The aim is to find, among 10 crystals of space group P4/mmm, one with a density of 5.74 g/cm³, within 0.30 g/cm³. We calculate the density for one candidate at a time with LDA in SIESTA.

The candidates and their known values of mean atomic mass are listed below.

| candidate | mean atomic mass (u) |
|---|---|
| Sc3GaN4 | 32.6 |
| Mg4SiGe | 33.0 |
| Mn2ZnAu | 93.1 |
| ScTaPb2O6 | 73.6 |
| Pb2TeSe | 155.2 |
| Ba2GaSbO6 | 56.2 |
| AgPb | 157.5 |
| Re2MoO9 | 51.0 |
| HfTaSi2 | 103.9 |
| TaAlPt2 | 149.5 |

Among crystals of space group P4/mmm, a higher mean atomic mass has mostly gone with a higher density in earlier results, and the search uses that as a guide. Starting with AgPb, we get 11.91 g/cm³. That is too high, so next comes a crystal with a lower mean atomic mass: ScTaPb2O6, at 73.6 u. It gives 9.43 g/cm³. Too high. We move to a lower mean atomic mass and try Mg4SiGe (33.0 u), which gives 2.61 g/cm³. From the last two results, a straight line suggests a mean atomic mass of roughly 51.6 u. We try Re2MoO9 (51.0 u), the nearest remaining, and get 6.49 g/cm³. No match this time. For the target (5.74 g/cm³), the results and the selection rule point to a mean atomic mass somewhere between 33.0 u and 51.0 u, and none of the candidates left to try lies there. Closest so far: Re2MoO9, with 6.49 g/cm³.